Setting the band gap of Cs2TiCl6 (Fm-3m) by pressure

At what pressure does the band gap of Cs2TiCl6 (Fm-3m) reach 2.22 eV, within 0.01 eV? We answer this with PW91 calculations in ABINIT. All structures were relaxed with r2SCAN before these calculations. We can carry out calculations at 0, 2, 4 and 6 GPa, and at no other settings.

Starting at 0 GPa, we obtain 2.26 eV.

Starting from an extreme setting gave a value above the target. That leaves only the settings on one side, and 2 GPa comes next, at 2.21 eV.

That is within the tolerance of the target, so the search stops here.

By interpolation, the value 2.22 eV itself lies at about 1.60 GPa.